## Which biaxial strain in the (001) plane gives ZnSe (zinc blende) the wanted volume per atom

The task for ZnSe (zinc blende) is to find the biaxial strain in the (001) plane that brings its volume per atom to 23.488 Å³, within 0.040 Å³, using PBE calculations in ABINIT. Of all possible settings, only -2, -1, 0, +1 and +2 % can be used in a run.

The search starts at +2 %, which gives 23.992 Å³.
Because stretching a crystal usually gives it more volume, a value that is too high means stepping toward 0 %. Result: 23.604 Å³.
Drawing a straight line through the two latest results puts the target at about -0.6 %, so -1 % is used as the nearest available setting. Result: 23.397 Å³.
Between the neighbouring settings -1 % and 0 % the result passes 23.488 Å³, but neither run lands within tolerance. Best available is -1 % (23.397 Å³). Interpolating linearly gives about -0.6 %.